### Searching crystals that contain hafnium for a chosen maximum zone-centre phonon frequency without LO shift

To find which of 13 crystals that contain hafnium reaches a maximum zone-centre phonon frequency without LO shift of 878.38 cm⁻¹, to within 20.00 cm⁻¹, the candidates go through MACE-MPA-0+D3(BJ) calculations in MACE 0.3.16 one at a time. The following table lists the bulk modulus of the candidates, known from earlier calculations.

\begin{tabular}{lr}
\hline
candidate & bulk modulus (GPa) \\
\hline
Ba2HfTiO6 (P4/mmm) & 169.7 \\
HfZn2SnO6 (R3) & 145.5 \\
KLaHf2O6 (Pmm2) & 153.9 \\
HfTi2Pb3O9 (Cm) & 99.2 \\
HfIn2GeO7 (Cm) & 109.0 \\
HfGeO4 (Cmmm) & 202.4 \\
HfGeO4 (Pmn2\_1) & 205.0 \\
ZrHfTi2Se8 (Pm) & 71.4 \\
HfTiAs2Br2 (Pm) & 30.6 \\
Sc4ZrHfO10 (Amm2) & 162.2 \\
ZrHf2Ti2S10 (C2) & 44.2 \\
Zr2HfSnO8 (C222) & 159.0 \\
HfPtS4 (P2/m) & 49.6 \\
\hline
\end{tabular}

The search is guided by earlier results for crystals that contain hafnium, in which a higher bulk modulus usually came with a higher maximum zone-centre phonon frequency without LO shift.

For HfTi2Pb3O9, the first candidate, the result is 798.85 cm⁻¹.

That is too low, so the next candidate should have a higher bulk modulus: HfIn2GeO7, at 109.0 GPa. It gives 882.11 cm⁻¹.

This crystal meets the target, and the search stops here.